At which strain along [001] under uniaxial stress does the mean nearest-neighbour distance of KLiTe (P4/nmm) reach 3.0700 Å, within 0.0007 Å? We answer this with PBEsol calculations in GPAW 26.7.0. You can only run the calculation at the following settings: -1, 0, +1 and +2 %.

Our first run is at +1 %. The result is 3.0681 Å. The current value is too low. We know that stretching a crystal usually moves its atoms apart. That points to +2 % as the next setting, and it gives 3.0698 Å. This lies within the tolerance of the target, so no further runs are needed.